### Search over share of K replaced by Cs for a given mean nearest-neighbour distance of KH (rock salt)

The aim of this series of runs is to find the share of K replaced by Cs at which the mean nearest-neighbour distance of KH (rock salt) reaches 3.1115 Å, within 0.0200 Å. Each run is a PBEsol calculation in Quantum ESPRESSO. Because runs are possible only at 0, 25, 50, 75 and 100 %, any setting outside this list lies beyond what the data set can address.

The search begins at 50 %, where the result is 2.9868 Å. Because the value falls short of the target and the right direction cannot be told from a single run, a second run is placed at 25 %, with the result 2.9051 Å. The last step went the wrong way, so the next run is made on the other side, at 75 %, and gives 3.0655 Å. Drawing a straight line through the two most recent results puts the target at about 89 %. The closest setting that can be used is 100 %, which gives 3.1232 Å. The result falls within the tolerance around the target 3.1115 Å, which ended the search after four runs.